In this example we ask at which biaxial strain in the (0001) plane the minimum direct gap of GaAlN2 (P3m1) reaches 3.6 eV, within 0.1 eV. We answer the question with calculations using GLLB-SC in GPAW 26.7.0. The crystal structures used here had previously been relaxed with PBEsol. The available settings are limited to 0, +1.5, +3 and +4.5 %, and the answer must be sought among these.

At 0 %, the calculated value is 4.4 eV. Since the first run sat at the edge of the available settings and its value was too high, the remaining settings all lie on one side. Of these, +3 % is tried next and gives 3.9 eV. The last two runs define a straight line, which crosses the target at approximately +4.8 %. At the nearest available setting, +4.5 %, we obtain 3.6 eV. Since this value is close enough to the target of 3.6 eV, the search is complete. It took three runs.

The following table summarizes the runs discussed so far, arranged in the sequence in which they were performed.

```
strain (%)  minimum direct gap (eV)
0                               4.4
3                               3.9
4.5                             3.6
```